### Dependence of the minimum direct gap of ZnTe (zinc blende) on thickness of a film with (110) faces

The aim is to find the thickness of a film with (110) faces at which the minimum direct gap of ZnTe (zinc blende) reaches 2.40 eV, within 0.01 eV. This is determined by calculations with HSE06@PBE in GPAW. The crystal structures used here had previously been relaxed with PBE. Only the settings 6.6, 8.7, 10.9 and 13.1 Å can be used for the runs.

An initial calculation at 13.1 Å resulted in 2.33 eV.

A value that was too low was obtained with the first run, which used an extreme setting. Settings on one side only are left to be tried. 10.9 Å was run next and yielded 2.40 eV. This is within the tolerance of the target, and the search was ended after two runs.